# Finding a target density among crystals of space group P6/mmm

The task is to find, among 11 crystals of space group P6/mmm, a crystal with a density of 3.9 g/cm³, give or take 0.3 g/cm³. Calculations with PBE, carried out in VASP, are made for one candidate after another. For each candidate, the mean atomic mass is known in advance, as shown in the following table.

| candidate | mean atomic mass (u) |
|---|---|
| IrRu2 | 131 |
| CdCo2 | 77 |
| AlCl2F | 29 |
| ScPb2 | 153 |
| PtSn2Te3 | 136 |
| SnBiO2 | 90 |
| GdY2O2 | 73 |
| PrAu2As3 | 127 |
| Li2AlO | 14 |
| Si3Sb2Te | 76 |
| Si2Br3 | 59 |

In earlier results for crystals of space group P6/mmm, a higher mean atomic mass has mostly been accompanied by a higher density. We use this trend to decide which of the candidates to examine.

For the first candidate, SnBiO2, the density is found to be 6.9 g/cm³. Being above the target, the result points toward a lower mean atomic mass, so we calculate Si2Br3 (59 u) and find 2.8 g/cm³. A straight line through the last two results puts the target at a mean atomic mass of about 67 u. Of the candidates left, GdY2O2 comes nearest, at 73 u, and it gives 3.9 g/cm³. This is within the tolerance around the target of 3.9 g/cm³, so the crystal sought has been found.